Setting the isotropic strain to reach a wanted shortest interatomic distance for KI (rock salt)

In this exercise we ask at which isotropic strain the shortest interatomic distance of KI (rock salt) reaches 3.502 Å, within 0.005 Å. We answer it with PBE calculations in the unnamed plane-wave code. For this exercise, a calculation can be done at -2.5, -2, -1 and 0 %, but not in between or beyond these values.

Our first try is at -2 %, and it comes out at 3.519 Å. With the result too high, we use a piece of physics: stretching the lattice lengthens the bonds. That puts the next setting at -2.5 %, and the calculation gives 3.501 Å. The result falls within the tolerance, so the search is finished after two runs.